Which of 12 films with (0001) faces has an ionisation energy of 6.906 eV, within 0.200 eV? The ionisation energy is calculated with HSE06@PBE in GPAW, one candidate at a time. The crystal structures were relaxed beforehand with PBEsol. The band gap of each candidate is known from earlier calculations and is listed in the following table.

```
candidate       crystal structure                               film  band gap (eV)
GeO2(0001)                 P3_121                              7.6 Å           4.54
LiNbO3(0001)                  R-3                              4.7 Å           6.05
Sn3N4(0001)                P6_3/m                              5.2 Å           0.99
GaInO3(0001)                  R-3                             14.1 Å           3.30
Si3Cl(0001)                     –  10 Å, H-capped, Cl at the surface           1.35
SnO2(0001)                 P3_121                             10.4 Å           3.39
CO2(0001)                       –              8 Å, O at the surface           7.59
C5S2O8(0001)                    –              8 Å, S at the surface           3.85
C(0001)                  P6_3/mmc                    8.3 Å, H-capped           3.25
SiO2(0001)                 P3_221                             12.7 Å           5.70
Si3N4(0001)                     –              7 Å, N at the surface           3.35
Mg2Pt3O8(0001)               R-3m                              4.8 Å           3.41
```

For films with (0001) faces, a higher ionisation energy has mostly been found together with a larger band gap in earlier results, and candidates are chosen on this basis.

The search is begun with LiNbO3(0001), for which 7.808 eV is obtained. As the value lies above the target, SiO2(0001) is selected, having a smaller band gap of 5.70 eV. It gives 9.733 eV. For SiO2(0001), the rule of thumb fails, as the result departs from the target. Other factors besides the band gap must play a part, and the search proceeds. As the value lies above the target, C(0001) is selected, having a smaller band gap of 3.25 eV. It gives 3.929 eV. A straight line through the last two results puts the target at a band gap of about 4.51 eV. Of the remaining candidates, GeO2(0001) comes nearest (4.54 eV) and gives 9.625 eV. By a straight line through the last two points, the target lies near a band gap of 3.92 eV. C5S2O8(0001), with 3.85 eV, comes closest and gives 6.895 eV. The search is ended here, since this crystal is the one sought. It was found after five runs.